### Search for a specified longitudinal speed of sound among crystals that contain silicon

The objective is to find, among 9 crystals that contain silicon, a crystal whose longitudinal speed of sound is 5.009 km/s within 0.090 km/s. Each candidate is calculated separately with SevenNet-0 in SevenNet 0.13.0. For all candidates, the mean atomic mass is available in advance, as given in the following table.

```
candidate    structure  mean atomic mass (u)
Ni2SiGe         Pmn2_1                 54.53
Ni7PtSiGe7          Cm                 71.40
WSiC2            P-4m2                 58.99
Zr2TiSiO8          I-4                 32.20
MoSiC2           P-4m2                 37.01
ZnSiO3            Pnma                 28.29
W2MoSi6           Immm                 70.24
Y2Si3P4O3      P-42_1m                 36.16
Ti3Co3Si2Ge      P-62m                 49.91
```

Previous results for crystals that contain silicon suggest that a higher mean atomic mass is mostly accompanied by a lower longitudinal speed of sound. The next candidate is chosen on this basis. For ZnSiO3, the first candidate, the calculated longitudinal speed of sound is 8.373 km/s. With the result too high, a candidate with a higher mean atomic mass is selected, namely Ni7PtSiGe7 at 71.40 u. It yields 4.545 km/s. A straight line through the last two results puts the target at a mean atomic mass of about 66.17 u. Of the remaining candidates, W2MoSi6 comes nearest (70.24 u), and it gives 5.904 km/s. The search is closed without a match. Based on the results obtained and the rule used to guide the search, the desired crystal should have a mean atomic mass between 70.24 u and 71.40 u, but none of the remaining candidates falls in that range. The closest result was that of Ni7PtSiGe7, at 4.545 km/s.